**Screening crystals that contain indium by bulk modulus**

Here the question is which of 13 crystals that contain indium has a bulk modulus of 158.7 GPa, within 5.0 GPa. To answer it, I calculate the bulk modulus with PW91 in SIESTA 5.4.2, one crystal at a time.

The table shows the formation energy of the candidates, taken from earlier calculations.

```
candidate     structure  formation energy (eV/atom)
AlIn2Sb2P          P3m1                       −0.17
AlInO3             R-3c                       −2.27
AlInO3              R3m                       −2.29
ScInO3              R3c                       −2.61
TaInO2            P-6m2                       −1.92
AlInBi2            Amm2                        0.09
AlIn2SbAs2        I-4m2                       −0.26
InP         zinc blende                       −0.25
InAs        zinc blende                       −0.27
ScInN2           P4/mmm                       −0.97
YAlIn2N4           Cmmm                       −0.71
Sc2InN3           P-3m1                       −1.40
AlIn3BiAs3         Amm2                       −0.18
```

Earlier results on crystals that contain indium link a higher formation energy to a lower bulk modulus in most cases, and I rely on that when picking candidates.

I begin the search with InP and obtain a bulk modulus of 59.2 GPa. Since the value is too low, I choose a crystal with a lower formation energy, namely TaInO2 at −1.92 eV/atom. Its result is 104.0 GPa. The value falls short of the target, so I move to ScInO3, whose formation energy of −2.61 eV/atom is lower. The calculation gives 159.9 GPa. That matches the target of 158.7 GPa, and I stop after three runs.